Search over pressure for a given lattice parameter a of Sr2ScVO6 (P4/mmm)

The runs below seek the pressure at which Sr2ScVO6 (P4/mmm) has a lattice parameter a of 3.9769 Å, within 0.0030 Å. All of them were carried out with PBE in VASP. The settings available for runs are 0, 2, 4 and 6 GPa, and each run uses exactly one of them.

The initial run is made at 0 GPa and gives 4.0139 Å.

The value so far was too high, and since pressure usually shortens the lattice parameters, the search moved to 4 GPa, which gave 3.9786 Å. As this lies within the tolerance of the target, the search ended at this point.